I search for the share of Cd replaced by Be that brings the mean nearest-neighbour distance of CdTe (zinc blende) to 2.5022 Å ± 0.0200 Å, calculating with PBEsol in VASP 6.6.1. I can run calculations only at the following settings: 0, 25, 75 and 100 %.

I start at 100 % and obtain 2.4303 Å.

My first run used the setting at one end of the range, and its result came out too low. That leaves only settings on one side, so I ran 25 % next, which gives 2.5960 Å.

A straight line through the last two runs reaches the target at about 67 %. The nearest available setting is 75 %, which gives 2.5047 Å.

The value is close enough to 2.5022 Å, so I end the search after three runs.

All runs from this brief appear below in the order in which they were made.

```
share replaced (%)  mean nearest-neighbour distance (Å)
100                                              2.4303
25                                               2.5960
75                                               2.5047
```